**Share of Pd replaced by Ir needed to reach a target bulk modulus in Pd (fcc)**

For Pd (fcc), the question is which share of Pd replaced by Ir gives a bulk modulus of 283.5 GPa, within 9.0 GPa. Calculations with PET-OMat-S, run in UPET, are used to answer it. Calculations are available only at the following settings: 0, 25, 50, 75 and 100 %.

Run one is made at 50 %. It gives 249.5 GPa.

The value is below the target. One run alone does not show the direction, so we try 75 % next and obtain 286.3 GPa.

That result is close enough to the target of 283.5 GPa, and no further runs are needed.

An interpolation between the runs puts the exact value of 283.5 GPa at about 73.1 %.